The aim was a density of 5.162 g/cm³ for Li2La2Ti3O10 (I4/mmm), within 0.008 g/cm³, by varying the biaxial strain in the (110) plane. Calculations used PET-OMat-S+D3(BJ) in UPET. Only -0.75, 0, +0.75 and +1.5 % are available as settings for the runs.

A first calculation at 0 % yields 5.104 g/cm³. It is known that stretching a crystal usually lowers its density. The result so far was too low, so the next setting was -0.75 %. This gave 5.157 g/cm³. This is within the tolerance, and the search ends.